**Screening crystals of two elements by minimum direct gap**

Among 11 crystals of two elements, we look for one with a minimum direct gap of 2.12 eV, within 0.20 eV. The minimum direct gap is calculated for one candidate at a time with optB86b-vdW in VASP 6.6.1. The crystal structures used here had been relaxed beforehand with a different method, r2SCAN. The mean atomic mass needs no new calculation, since it is known for every candidate. Here it is.

```
candidate,structure,mean atomic mass (u)
ZnTe,zinc blende,96.49
ZnS,wurtzite,48.72
Al4Br7,R-3m,60.66
Al2O3,Cmc2_1,20.39
WO3,P-42_1m,57.96
Si3Ge,Pmn2_1,39.22
TiO2,Pnma,26.62
GeTe,P6_3/mmc,100.11
AlN,wurtzite,20.49
Al4C3,R-3m,20.57
In4Br7,R-3m,92.60
```

Previous results for crystals of two elements point to a pattern. Those with a higher mean atomic mass tend to have a smaller minimum direct gap, and this pattern steers the search. The calculation for TiO2, the first candidate, gives 3.24 eV. The result is above the target. Turning to a crystal with a higher mean atomic mass, we pick ZnS (48.72 u) and get 2.15 eV. This is close enough to the target of 2.12 eV, so this crystal is the one the search was looking for, found after two runs.